At what pressure does CsKCl2 (R-3m) get a birefringence of 0.009, within 0.001? Calculations with PBEsol in VASP 6.6.1 answer that. The available runs are at 0, 2, 4 and 6 GPa, and computing at any other setting was not possible.

A first run at 0 GPa yields 0.003. With the first run at the end of the range already too low, the search could only move one way. Running 4 GPa gave 0.012. From a linear estimate through the last two runs, the target should be near 2.7 GPa. The closest available setting, 2 GPa, gives 0.009. With 0.009, the run at 2 GPa meets the target, and the search ends after three runs.

Here are all the runs described above, in the order I made them:

```json
[
  {"pressure (GPa)": 0, "birefringence, extraordinary less ordinary index": 0.003},
  {"pressure (GPa)": 4, "birefringence, extraordinary less ordinary index": 0.012},
  {"pressure (GPa)": 2, "birefringence, extraordinary less ordinary index": 0.009}
]
```